# A survey of crystals that contain lanthanum for a prescribed maximum zone-centre phonon frequency without LO shift

The search covers 13 crystals that contain lanthanum, of which one with a maximum zone-centre phonon frequency without LO shift of 187 cm⁻¹, to within 30 cm⁻¹, is required. Each candidate is calculated individually with MACE-MPA-0 in MACE 0.3.16. The candidates, together with their volumes per atom from earlier calculations, are listed below.

| candidate | structure | volume per atom (Å³) |
|---|---|---|
| LaLuSe3 | Pnma | 27.56 |
| La4MgP4O | P-43m | 24.78 |
| La2Ti2SO5 | P4/mmm | 13.95 |
| La2SbTe3 | P4/nmm | 31.95 |
| LaLu2AlO6 | Pmn2_1 | 13.33 |
| La2GaAgAu4 | R-3m | 23.04 |
| LiLaZrHfO6 | I-4 | 13.54 |
| BaLiLaHf3O9 | P3m1 | 14.29 |
| La2ZnGaNi8 | P-6m2 | 14.99 |
| LaGdSeO2 | P3m1 | 19.61 |
| LaYSc2O6 | P-3m1 | 14.54 |
| SrLaAgTeO6 | F-43m | 14.63 |
| La5YO9 | R3 | 16.09 |

In earlier results for crystals that contain lanthanum, the volume per atom and the maximum zone-centre phonon frequency without LO shift mostly move in opposite directions, those with a larger volume per atom having a lower maximum zone-centre phonon frequency without LO shift. This serves as a guide to the choice. The first candidate is LaLu2AlO6, for which the maximum zone-centre phonon frequency without LO shift comes out as 641 cm⁻¹. Since the value exceeds the target, the next candidate should have a larger volume per atom. The choice falls on La4MgP4O (24.78 Å³), which gives 396 cm⁻¹. Being too high, this value points to a crystal with a larger volume per atom. La2SbTe3, with 31.95 Å³, is calculated next and gives 151 cm⁻¹. The result lies below the target. A candidate with a smaller volume per atom is therefore selected, namely LaLuSe3, at 27.56 Å³, and its calculation yields 196 cm⁻¹. With this value, the crystal meets the target of 187 cm⁻¹ and the search is complete after four runs.